Selecting from crystals that contain tellurium by band gap

The task is to find, among 14 crystals that contain tellurium, the one with a band gap of 1.82 eV within 0.08 eV. Calculations with r2SCAN+rVV10 in VASP treat the candidates one by one. A separate method, HSE06, supplies the relaxed crystal structures used here.

Each candidate comes with a known mean atomic mass, given below.

| candidate | structure | mean atomic mass (u) |
|---|---|---|
| Al2HgTe4 | P-42m | 109.28 |
| MgCd5Te6 | Pm | 112.66 |
| Ag2HgSiTe3O | Cm | 105.40 |
| CaAl2Te4 | P-42m | 86.35 |
| Mg5CdTe6 | Pm | 83.29 |
| CdCuAgSiTe4 | I-4 | 102.79 |
| MgCd2Te3 | Pm | 105.32 |
| Be4CdTe5 | I-4m2 | 78.65 |
| CdTe | R3m | 120.00 |
| MgTe | R3m | 75.95 |
| GaAgTe2 | I-42d | 108.20 |
| Al2CdTe4 | P-42m | 96.68 |
| AlGaTeS2 | Pmm2 | 57.69 |
| Ag2HgSiTe2SeO | Cm | 99.32 |

The search relies on a trend from earlier results for crystals that contain tellurium: where the mean atomic mass is higher, the band gap is mostly smaller. The first candidate is Al2HgTe4. Its band gap is 1.08 eV. Since the value lies below the target, the search picks Al2CdTe4, whose mean atomic mass of 96.68 u is lower. It gives 1.87 eV. This crystal is the one the search looks for, so the search stops here.